At which pressure does the density of MgZn2Ag (Heusler) reach 7.775 g/cm³, within 0.040 g/cm³? This is answered here by calculations with PBEsol in Quantum ESPRESSO. For this question, results exist at 0, 4, 8 and 12 GPa only.

Run one is made at 0 GPa. It gives 6.962 g/cm³.

The value so far is too low. Since pressure raises the density, the next setting to try is 8 GPa, which gives 7.532 g/cm³.

From the last two runs, a linear estimate places the target at roughly 11.4 GPa. The next run is at 12 GPa, the closest available setting, and yields 7.766 g/cm³.

The value is within the tolerance, which completes the search after three runs.

All runs discussed so far are collected in the following table, in the order they were made.

```
pressure (GPa)  density (g/cm³)
0                         6.962
8                         7.532
12                        7.766
```